## Search over biaxial strain in the (001) plane for a target electronic permittivity in CaC2 (I4/mmm)

We run VASP with PBEsol at several values of the biaxial strain in the (001) plane until the electronic permittivity of CaC2 (I4/mmm) lies within 0.01 of 4.11. The setup permits runs at 0, +1.5, +3 and +4.5 %. No intermediate or further settings enter the calculation.

At 0 %, the first calculation yields 4.18.

With the first setting at the edge of the range and its value too high, the search has only one direction to go. It proceeds to +1.5 %, which gives 4.10. That meets the tolerance, so no further run is needed.